**Crystals that contain chlorine: screening for a target density**

This report follows a search among 13 crystals that contain chlorine. The target is a density of 3.661 g/cm³ within 0.090 g/cm³, and we calculate each candidate with r2SCAN+D3(BJ) in VASP 6.6.1.

For every candidate, the mean atomic mass is known in advance. The table lists it.

| candidate | mean atomic mass (u) |
|---|---|
| NaAgICl (P4/mmm) | 73.3 |
| Bi4S4ICl3 (Pm) | 99.8 |
| Cs2SnCl6 (Fm-3m) | 66.4 |
| MgCl2 (Pmma) | 31.7 |
| RbPbCl3 (cubic perovskite) | 79.8 |
| CsCdCl3 (cubic perovskite) | 70.3 |
| CaAg2H2Cl2 (P4/mmm) | 47.0 |
| HfCl4 (P2/c) | 64.1 |
| PtH12C12N2Cl4 (P-1) | 16.8 |
| SiGeSb2Cl2 (Pmm2) | 69.2 |
| CdCl2 (P-4m2) | 61.1 |
| HfCl3 (P6_3/mcm) | 71.2 |
| NbCl5 (I4/m) | 45.0 |

The choice follows a trend from earlier results for crystals that contain chlorine: where the mean atomic mass is higher, the density is mostly higher. We start with PtH12C12N2Cl4, which gives 2.463 g/cm³. To bring the value up, we take NbCl5, a crystal with a higher mean atomic mass of 45.0 u. The result is 2.877 g/cm³. By linear estimate from the last two results, the target lies near a mean atomic mass of 98.4 u. The closest remaining candidate, Bi4S4ICl3 at 99.8 u, gives 6.087 g/cm³. The linear estimate through the last two points is a mean atomic mass of 58.4 u. The nearest candidate still open is CdCl2, with 61.1 u. The result is 3.658 g/cm³. This is the crystal in question, and the search ends after four runs.